Which of 9 crystals that contain hafnium has a band gap of 1.187 eV, within 0.200 eV? Candidates are calculated one at a time with LDA in SIESTA. Relaxation of the structures was done separately, with PBE, ahead of these runs.

Known mean atomic mass for all candidates:

| candidate | structure | mean atomic mass (u) |
|---|---|---|
| ZrHfN | Pmn2_1 | 95 |
| Sr2HfO4 | I4/mmm | 60 |
| MgHfO3 | R3c | 50 |
| HfSi3O8 | P2 | 33 |
| HfZn2AuPd4 | R-3m | 116 |
| HfFe | WC type | 117 |
| HfFeGe | P-62m | 102 |
| HfWO5 | I4mm | 63 |
| Sr3Hf2O7 | I4/mmm | 61 |

Among crystals that contain hafnium, a higher mean atomic mass has mostly gone with a smaller band gap in earlier results, so the choice is made with that in mind. The search starts with ZrHfN, whose band gap comes out at 0.000 eV. The result lies below the target, so the search moves to a lower mean atomic mass. HfWO5, at 63 u, gives 1.291 eV. That matches the target within tolerance, and the search ends with this crystal.